At what biaxial strain in the (010) plane does W3MoSe8 (Imm2) reach a density of 9.507 g/cm³, to within 0.030 g/cm³? Calculations with GFN1-xTB in tblite 0.8.0 can settle this. The settings available are -1.6, -0.8, 0, +0.8 and +1.6 %. No other values can be run.

The run at 0 % is the starting point, and it yields 9.297 g/cm³.
The value so far is too low. Since stretching a crystal usually lowers its density, the next setting to try is −0.8 %, and that gives 9.429 g/cm³.
The linear estimate through the last two runs is about −1.27 %. Running the nearest setting, −1.6 %, gives 9.560 g/cm³.
This is a case where the available settings are simply too coarse. The results for the neighbours −1.6 % and −0.8 % bracket 9.507 g/cm³, but neither is within tolerance. The nearest is −1.6 %, at 9.560 g/cm³. A straight-line interpolation between the two suggests about −1.28 %.